We want a crystal with a maximum zone-centre phonon frequency without LO shift of 844.6 cm⁻¹, within 30.0 cm⁻¹, from a list of 15 crystals that contain barium. Method: PBEsol, program: VASP, one candidate per run.

Below is the bulk modulus per candidate, as found in earlier calculations.

```
candidate,bulk modulus (GPa)
BaMgGe (half-Heusler),34.11
K2BaGeO4 (I-4),40.00
Ba2NaClO6 (Fm-3m),94.23
BaSr2Ti3O9 (P-3m1),183.13
BaTi2SnO6 (Fm-3m),184.94
BaPb (Cmcm),28.21
BaSrF4 (P4/nmm),67.41
BaCaHf2O6 (Fm-3m),176.68
BaSrSn (half-Heusler),24.13
BaCa2S3 (P-3m1),54.81
Ba2PCl (R-3m),30.87
BaCa2AsP (P4mm),29.58
BaPbBi2 (P4/mmm),42.78
RbBa2PCl2 (P-6m2),25.37
Ba3SeS2 (P-6m2),43.32
```

The choice is guided by earlier results for crystals that contain barium, where a higher bulk modulus mostly came with a higher maximum zone-centre phonon frequency without LO shift. Run 1 is Ba2NaClO6, and the maximum zone-centre phonon frequency without LO shift comes out as 634.8 cm⁻¹. Below target. Next is BaCaHf2O6, with a higher bulk modulus (176.68 GPa). Result: 857.3 cm⁻¹. This one fits 844.6 cm⁻¹ within the tolerance, so the search ends here after two runs.